**Search among crystals that contain niobium for a given formation energy**

Among 11 crystals that contain niobium, the search looks for a formation energy of −1.81 eV/atom, within 0.10 eV/atom. Each candidate is calculated in turn with PBEsol in Quantum ESPRESSO 7.5.

Known mean nearest-neighbour distance of the candidates, from earlier calculations, is listed below.

```
candidate	mean nearest-neighbour distance (Å)
NbSF2 (P4/mmm)	2.1048
NbP2 (P6/mmm)	2.5247
Li2NbCo3O8 (R-3m)	1.9029
Ta2Nb2N5 (Cm)	2.0993
NbAgRu2 (Heusler)	2.6961
Nb3Ru3CN5 (P4mm)	2.1193
NbV4Mo (F-43m)	2.6158
Nb2C (CdI2 type)	2.1793
Ta3Nb3As4C2 (P-3m1)	2.4521
Ta2NbVO8 (Pmmm)	1.9990
BaSrHfNbO6 (F-43m)	2.1985
```

Earlier results show a pattern for crystals that contain niobium. Those with a larger mean nearest-neighbour distance mostly also have a higher formation energy, which guides the next pick.

Calculated first, Nb3Ru3CN5 has a formation energy of −0.32 eV/atom. That is too high, so a crystal with a smaller mean nearest-neighbour distance is next: Li2NbCo3O8, at 1.9029 Å. It gives −1.76 eV/atom. The match to −1.81 eV/atom identifies this crystal as the one sought. Two runs were made in all.